Question: which of 9 crystals that contain cobalt has a shear modulus of 72.69 GPa, within 1.00 GPa? We calculate the shear modulus with EAM in LAMMPS, one candidate at a time.

Known mean nearest-neighbour distances of the candidates, from earlier calculations:

```
candidate   structure  mean nearest-neighbour distance (Å)
TaCoCu           Cmcm                                2.509
CoNi9Pt2       P4/mmm                                2.499
CoCu2Ag        I4/mmm                                2.649
FeCoPt           Imm2                                2.537
CoAu           P4/mmm                                2.681
Fe3Co2Pt        P-3m1                                2.440
FeCoPt2          R-3m                                2.612
CoCu5AgPt        Pmm2                                2.543
Co2Ni2CuPd       P3m1                                2.510
```

In earlier results for crystals that contain cobalt, mean nearest-neighbour distance and shear modulus mostly move in opposite directions: a larger mean nearest-neighbour distance, a lower shear modulus. That tells us where to look. The first crystal calculated is Co2Ni2CuPd. Result: 58.83 GPa. Since that is too low, we pick a crystal with a smaller mean nearest-neighbour distance, namely Fe3Co2Pt at 2.440 Å. It gives 80.36 GPa. The result is above the target, so we move to a larger mean nearest-neighbour distance. CoNi9Pt2 has 2.499 Å and gives 73.06 GPa. This crystal meets the condition, and the search ends here.